To find the biaxial strain in the (001) plane that gives MgZn3O4 (Cm) a band gap of 1.12 eV (within 0.01 eV), I ran Quantum ESPRESSO 7.5 with PBEsol at several settings. Before these runs, the structures were relaxed with a different method, PBE. Keep in mind that the settings are limited to 0, +1.5, +3 and +4.5 %.

I started at 0 %. That gave 1.19 eV.

The first run used a setting at one end of the range, and its value was too high. So only settings on one side are left. Next I tried +1.5 %. It gives 1.12 eV.

This lies within the tolerance of the target. The search took two runs.